For CoCuAg (Imm2), the pressure is varied until the calculated density equals 9.519 g/cm³ within 0.030 g/cm³. All runs use EAM in LAMMPS. Calculations are available only at the following settings: 0, 3, 6 and 9 GPa.

The search begins at 0 GPa, which gives 9.320 g/cm³. With the result too low, the next setting is chosen on the side indicated by physics: pressure raises the density. The run at 6 GPa returns 9.721 g/cm³.

Using a linear estimate from the last two runs, the target lies at about 3.0 GPa. The nearest available setting, 3 GPa, gives 9.524 g/cm³. This is within the tolerance of the target, and the search ends.